Searching among crystals of three elements for a target minimum direct gap

This search goes through 12 crystals of three elements looking for a minimum direct gap of 1.37 eV (tolerance 0.20 eV). Each candidate is calculated on its own, using PBEsol in CP2K. The table below gives the formation energy of each candidate, taken from earlier calculations.

| candidate | structure | formation energy (eV/atom) |
|---|---|---|
| Li3Cl2F | I4/mmm | -2.173 |
| ZrSiO4 | F-43m | -2.992 |
| TiGe3O8 | C2/m | -1.985 |
| ZnCd3Te4 | Cm | -0.345 |
| YAuO2 | P6_3/mmc | -2.262 |
| Zr3SiO8 | P-4m2 | -3.034 |
| Hf3SnO8 | C222 | -3.101 |
| AgGaS2 | I-42d | -0.550 |
| Hf3TiO8 | C222 | -3.527 |
| GeSnO4 | Pmn2_1 | -1.528 |
| Sc4GaN5 | R-3m | -1.757 |
| CaTiO3 | Pnma | -3.274 |

Earlier work on crystals of three elements suggests a rule of thumb: where the formation energy is higher, the minimum direct gap is mostly smaller. We follow it here.

Starting with GeSnO4: 0.81 eV. Below target. Next is Sc4GaN5, with a lower formation energy (-1.757 eV/atom). Result: 1.25 eV. That matches 1.37 eV within the tolerance, so this is our crystal.